We searched 11 crystals that contain tantalum for a basal-plane product of resistivity and mean free path of 14.517 ×10⁻¹⁶ Ω m² within 0.300 ×10⁻¹⁶ Ω m², running r2SCAN in VASP 6.6.1 on one candidate at a time. From earlier calculations, the candidates had the following values of volume per atom:

| candidate | volume per atom (Å³) |
|---|---|
| TaWN2 (P3m1) | 12.46 |
| TaPt2 (I4/mmm) | 16.20 |
| TaNbRu2 (P4/mmm) | 15.98 |
| TaGe (P6_3/mmc) | 21.77 |
| TaC2 (P6/mmm) | 9.19 |
| TiTaCu2 (P-6m2) | 14.84 |
| TiTaAl2 (P4/mmm) | 16.33 |
| TaWMoC2 (R3m) | 12.05 |
| TaAlRhRu (P4mm) | 14.56 |
| TaSiC2 (P-4m2) | 12.36 |
| TaNbC2 (P4/mmm) | 11.19 |

In earlier results for crystals that contain tantalum, the basal-plane product of resistivity and mean free path was mostly larger when the volume per atom was larger. The candidates were chosen with this in mind. The search began with TaAlRhRu, at 11.558 ×10⁻¹⁶ Ω m². To bring the value up, we picked TiTaAl2, with a larger volume per atom of 16.33 Å³, and obtained 9.874 ×10⁻¹⁶ Ω m². For TiTaAl2, the value went the wrong way, which showed that the volume per atom was not the only factor. We carried on. Since the result was too low, we chose TaGe, with a larger volume per atom of 21.77 Å³. It gave 14.442 ×10⁻¹⁶ Ω m². It met the target of 14.517 ×10⁻¹⁶ Ω m², so no further crystals were examined.